Which share of Zn replaced by Cu gives ZnS (zinc blende) a Young's modulus of 86.2 GPa, within 2.0 GPa? Each run is a PET-OMAD-S calculation in UPET 0.3.1. Only the settings 0, 25, 50, 75 and 100 % are open for runs.

Initial setting 25 % gives 64.4 GPa. Below target. To find the direction, a second run at 50 %: 49.0 GPa. Wrong direction. Next run on the other side, at 0 %: 87.1 GPa. This is within the tolerance, so the search ends. By interpolation, 86.2 GPa exactly would fall at about 1.0 %.

The full set of runs follows, in order of execution.

| share replaced (%) | Young's modulus (GPa) |
|---|---|
| 25 | 64.4 |
| 50 | 49.0 |
| 0 | 87.1 |